The task is to find a crystal among 10 crystals of space group P4/nmm whose maximum zone-centre phonon frequency without LO shift is 850 cm⁻¹. A deviation of 10 cm⁻¹ is allowed. We calculate one candidate after another with MACE-MPA-0 in MACE 0.3.16. Earlier calculations give the mean nearest-neighbour distance of every candidate. These values are listed below.

| candidate | mean nearest-neighbour distance (Å) |
|---|---|
| VPdSi | 2.505 |
| CeMoSi | 2.744 |
| KYTiO4 | 2.075 |
| AlAuSeO | 2.261 |
| PdMoGe | 2.524 |
| HfMoN2 | 2.151 |
| Li2CeP2 | 2.500 |
| BaMgPCl | 2.669 |
| SrClF | 2.724 |
| ThP2 | 2.846 |

We know something about crystals of space group P4/nmm from earlier results. When their mean nearest-neighbour distance rises, their maximum zone-centre phonon frequency without LO shift mostly falls. So a candidate with a larger mean nearest-neighbour distance likely has a lower maximum zone-centre phonon frequency without LO shift. The first candidate is HfMoN2. Its maximum zone-centre phonon frequency without LO shift comes out as 539 cm⁻¹. The last result is too low. We therefore try KYTiO4, whose mean nearest-neighbour distance of 2.075 Å is smaller. This gives 847 cm⁻¹. This crystal meets the tolerance. The search ends after two runs.